## The bulk modulus of crystals that contain oxygen and the choice of a crystal

Calculations with MACE-MPA-0+D3(BJ) in MACE 0.3.16 are used to find which of 10 crystals that contain oxygen has a bulk modulus of 51 GPa, within 6 GPa. They are made for one candidate at a time. Earlier calculations give the formation energy of every candidate. These values are collected in the following table.

```
candidate  structure  formation energy (eV/atom)
SrCaO4          C2/m                       -2.19
SrMgTi2O6      Fm-3m                       -3.04
AgSO3         P2_1/m                       -0.73
Mg5Zn2O7        C2/m                       -2.55
TiCd2SiO6      Fm-3m                       -2.24
Sr2ZrPbO6     P4/mmm                       -2.65
MgZnCdO3          Cm                       -1.85
Sr2ZrPdO6      Fm-3m                       -2.54
AgIO4          I-42m                       -0.35
Mg4TiSiO8      F-43m                       -3.04
```

Earlier results for crystals that contain oxygen show that those with a higher formation energy mostly have a lower bulk modulus. This guides the choice of the next candidate.

The first candidate is Mg5Zn2O7, whose bulk modulus comes out as 164 GPa. Too high. Following the rule of thumb, we choose AgSO3, whose formation energy of -0.73 eV/atom is higher, and find 48 GPa. AgSO3 meets the target with 48 GPa, after two runs.